This record asks which of 8 crystals that contain zirconium has an electronic permittivity of 5.372, to within 0.100. The electronic permittivity is calculated for one candidate at a time with PBEsol in VASP 6.6.1. Previous calculations supply the minimum direct gap of each candidate, shown in the table that follows.

| candidate | structure | minimum direct gap (eV) |
|---|---|---|
| Zr2SiGeO8 | I-4 | 4.22 |
| ZrTiSn2O6 | I4mm | 2.22 |
| SrZrTeO2 | P4/mmm | 1.76 |
| BaSrZrHfO6 | Pmmm | 3.44 |
| SrZrSnPbO6 | F-43m | 3.21 |
| ZrHfTi2O8 | Amm2 | 2.42 |
| ZrTiPb2O6 | Fm-3m | 2.42 |
| Cs2ZrCl6 | Fm-3m | 3.65 |

Among crystals that contain zirconium, a larger minimum direct gap has mostly gone with a lower electronic permittivity in earlier results. The search used this as a guide.

A first calculation for ZrTiSn2O6 returns 6.888. The value is above the target, so SrZrSnPbO6 is chosen for its larger minimum direct gap of 3.21 eV. Its result is 5.437. The result lies within the tolerance, which makes this the crystal being looked for.